**Control of the minimum direct gap of MgZnSi2N4 (Pc) through the biaxial strain in the (001) plane**

This section finds the biaxial strain in the (001) plane that gives MgZnSi2N4 (Pc) a minimum direct gap of 3.974 eV, within 0.020 eV. All runs used PBE+D3 as implemented in SIESTA 5.4.2. Before these calculations, the structures were relaxed with PBE. Only -1, 0, +1 and +2 % are available as settings for the runs.

The first run, at +1 %, gives 3.825 eV. Too low. The next run, at +2 %, shows which way to go: it gives 3.649 eV. A straight line through the last two runs reaches the target at about +0.2 %. The nearest available setting is 0 %, which gives 3.985 eV. This meets the target within the tolerance. The search required three runs.